# Tuning the strain normal to the plane of Si3Ge2Sn (Imm2) through the biaxial strain in the (001) plane

Using VASP with PBEsol, runs at several settings were made to find the biaxial strain in the (001) plane at which the strain normal to the plane of Si3Ge2Sn (Imm2) is -2.1 %, within 0.2 %. Only the settings -2.4, -1.2, +1.2 and +2.4 % were available for the runs.

The first run, at -2.4 %, gives 2.0 %.

Physics gives a clear hint here: a crystal that is stretched in a plane usually gets thinner across it. With the value too high, the next setting to try was +1.2 %, and it produced -1.0 %.

From a linear estimate based on the last two runs, the target should be reached at about +2.5 %. Running at the nearest available setting, +2.4 %, gives -2.0 %.

As this falls within the allowed deviation from -2.1 %, the search stopped here, having taken three runs in total.